Among 9 crystals of space group P-6m2, we look for one whose bulk modulus equals 64.0 GPa to within 9.0 GPa. The bulk modulus is calculated with MACE-MPA-0 in MACE 0.3.16, one candidate after another. Earlier calculations provide the volume per atom for each of the candidates, and we collect these values in the table that follows.

```
candidate	volume per atom (Å³)
LuCo4Ni	13.48
TaNbP2	15.48
HfTa8AlC6	13.08
ZrHf7N8	11.74
Lu2ScAlO6	12.31
InAgBi2	29.50
InAg6Sn	19.25
Y2Te2O	27.80
Sc2CuAgO4	13.70
```

Within crystals of space group P-6m2, earlier results show that a lower bulk modulus is mostly found together with a larger volume per atom, and we let this guide the choice. Our first choice is InAgBi2, for which we obtain 43.9 GPa. As the last result is too low, we pick Y2Te2O, whose volume per atom of 27.80 Å³ is smaller, and find 50.1 GPa. To raise the result, a candidate with a smaller volume per atom is selected: InAg6Sn (19.25 Å³), giving 63.9 GPa. With this result inside the tolerance, we have found the crystal we were looking for.